**Selection of a crystal by band gap from crystals that contain cadmium**

Among 10 crystals that contain cadmium, one with a band gap of 1.000 eV, within 0.050 eV, is sought. The band gap is calculated for one candidate after another with revPBE in GPAW. Structures relaxed previously with PBEsol were used for these calculations.

The mean atomic mass of each candidate is already known and is listed below.

```json
[
  {"candidate": "Zn4CdSeS4", "structure": "R3m", "mean atomic mass (u)": 58.1},
  {"candidate": "NaLaZn2Cd2P4", "structure": "Pm", "mean atomic mass (u)": 64.1},
  {"candidate": "Mg2ZnCdO4", "structure": "C2/m", "mean atomic mass (u)": 36.3},
  {"candidate": "Mg2CdO3", "structure": "P6_3mc", "mean atomic mass (u)": 34.8},
  {"candidate": "Ti2CdSnO6", "structure": "R3", "mean atomic mass (u)": 42.3},
  {"candidate": "Zn4CdTeS4", "structure": "Cm", "mean atomic mass (u)": 63.0},
  {"candidate": "InCdSbS4", "structure": "I-4", "mean atomic mass (u)": 68.2},
  {"candidate": "ZnCd6Te6S", "structure": "Cm", "mean atomic mass (u)": 109.8},
  {"candidate": "Cd2SeSO6", "structure": "Pm", "mean atomic mass (u)": 43.2},
  {"candidate": "CdSe", "structure": "zinc blende", "mean atomic mass (u)": 95.7}
]
```

Among crystals that contain cadmium, a smaller band gap is mostly seen where the mean atomic mass is higher, according to earlier results. This guides the selection.

Zn4CdSeS4 is calculated first and yields 1.589 eV.

Too high a value is obtained, so the search moves to a higher mean atomic mass. For InCdSbS4, with 68.2 u, the result is 0.969 eV.

The crystal sought is thus found after two runs.